For HfTi2VO8 (Pmmm), the strain along [001] under uniaxial stress required for a density of 5.69 g/cm³ within 0.01 g/cm³ is located by successive CHGNet 0.3.0 runs in the chgnet package. Calculations are available only at the following settings: -3, -2, -1 and 0 %.

At 0 %, the initial calculation yields 5.65 g/cm³.
It is known that stretching a crystal usually lowers its density. As the value so far is too low, the search moves to -2 %, which gives 5.72 g/cm³.
The linear estimate is -1.1 %. The nearest setting, -1 %, is calculated next and gives 5.69 g/cm³.
As this is within tolerance of the target value, no further runs are needed.